## Matching a wanted elastic constant C11 with one of the crystals of space group P-3m1

The task: among 15 crystals of space group P-3m1, find one with an elastic constant C11 of 196.32 GPa, within 8.00 GPa. Each candidate takes a MACE-MPA-0 calculation in MACE 0.3.16, run one after another. Each candidate's mean nearest-neighbour distance is known from earlier calculations and is shown below.

```json
[
  {"candidate": "BaSrCd4As4", "mean nearest-neighbour distance (Å)": 2.873},
  {"candidate": "Ba3Zr2TiO9", "mean nearest-neighbour distance (Å)": 2.232},
  {"candidate": "Sc2GaInO6", "mean nearest-neighbour distance (Å)": 2.081},
  {"candidate": "Sn3Se2S", "mean nearest-neighbour distance (Å)": 2.979},
  {"candidate": "La3Sb2S", "mean nearest-neighbour distance (Å)": 3.136},
  {"candidate": "YScIn2O6", "mean nearest-neighbour distance (Å)": 2.152},
  {"candidate": "MnFe5", "mean nearest-neighbour distance (Å)": 2.458},
  {"candidate": "YIn2N3", "mean nearest-neighbour distance (Å)": 2.388},
  {"candidate": "SrSi2Sn2", "mean nearest-neighbour distance (Å)": 2.820},
  {"candidate": "Y2PTe2Se", "mean nearest-neighbour distance (Å)": 2.850},
  {"candidate": "In3Au2", "mean nearest-neighbour distance (Å)": 2.866},
  {"candidate": "VCuS2", "mean nearest-neighbour distance (Å)": 2.429},
  {"candidate": "Ag3I2Br", "mean nearest-neighbour distance (Å)": 3.015},
  {"candidate": "MnPtTe2", "mean nearest-neighbour distance (Å)": 2.840},
  {"candidate": "ScIn3O6", "mean nearest-neighbour distance (Å)": 2.145}
]
```

Among crystals of space group P-3m1, a larger mean nearest-neighbour distance mostly goes with a lower elastic constant C11, according to earlier results. This helps us choose.

Starting with Ag3I2Br, we get an elastic constant C11 of 48.35 GPa. Too low. We pick a crystal with a smaller mean nearest-neighbour distance, YIn2N3 (2.388 Å), and get 273.45 GPa. This lies above the target. A crystal with a larger mean nearest-neighbour distance comes next, namely SrSi2Sn2 (2.820 Å), and the result is 57.23 GPa. A linear estimate from the last two results points to a mean nearest-neighbour distance near 2.542 Å. The closest remaining candidate is MnFe5, at 2.458 Å, which gives 196.64 GPa. So this is the crystal we wanted, found after four runs.